Screening films that contain phosphorus for a given electron affinity

The aim is to find, among 10 films that contain phosphorus, one with an electron affinity of 3.931 eV, within 0.050 eV. Candidates are calculated one after the other with PBE in Quantum ESPRESSO 7.5. The table lists the mean nearest-neighbour distance of every candidate, taken from earlier calculations.

| candidate | crystal structure | film | mean nearest-neighbour distance (Å) |
|---|---|---|---|
| In5As3P2(11-20) | R3m | 6.5 Å | 2.605 |
| BaGaCuP2(100) | I-4m2 | 4.0 Å | 2.464 |
| Ga5AsP4(010) | Cm | 7.9 Å | 2.370 |
| Ca2PI(11-20) | R-3m | 4.3 Å | 2.809 |
| In3Sb2P(11-20) | P3m1 | 9.1 Å | 2.711 |
| Ga3AsPN(11-20) | P3m1 | 5.6 Å | 2.169 |
| AlP(110) | zinc blende | 13.6 Å | 2.361 |
| Ga2In3P5(100) | I-4m2 | 4.1 Å | 2.415 |
| Ga4In2AsP4N(100) | – | 8 Å, N at the surface | 2.276 |
| BP(11-20) | wurtzite | 4.8 Å | 1.902 |

The search is guided by earlier results for films that contain phosphorus, in which a larger mean nearest-neighbour distance mostly came with a smaller electron affinity.

First, Ga3AsPN(11-20) is calculated. Result: 4.372 eV.

Above target, so the next candidate is Ga4In2AsP4N(100), with a larger mean nearest-neighbour distance of 2.276 Å. It gives 4.220 eV.

The last two results define a straight line that reaches the target at a mean nearest-neighbour distance of about 2.479 Å. The next candidate, BaGaCuP2(100) (2.464 Å), gives 3.372 eV.

A straight line through the last two results puts the target at a mean nearest-neighbour distance of about 2.340 Å. Of the remaining candidates, AlP(110) comes nearest (2.361 Å) and gives 4.628 eV.

A straight line through the two latest results gives a mean nearest-neighbour distance of about 2.418 Å. Ga2In3P5(100) comes nearest with 2.415 Å, and its result is 3.943 eV.

The crystal meets the criterion, so no further candidate is needed. Total: five runs.